For ZrHfO4 (I4_1/a), we vary the strain along [001] under uniaxial stress until the volume per atom matches 11.280 Å³ within 0.020 Å³. All runs use PET-OMat-S in UPET 0.3.1. The available settings are limited to -2.4, -1.2, 0, +1.2 and +2.4 %.

We start at -2.4 % and obtain 11.182 Å³. We know that stretching a crystal usually gives it more volume. As the present value is too low, the search continues with -1.2 % and obtains 11.290 Å³. This satisfies the tolerance, and the search concludes. We interpolate between the calculated points and find that exactly 11.280 Å³ lies near -1.31 %.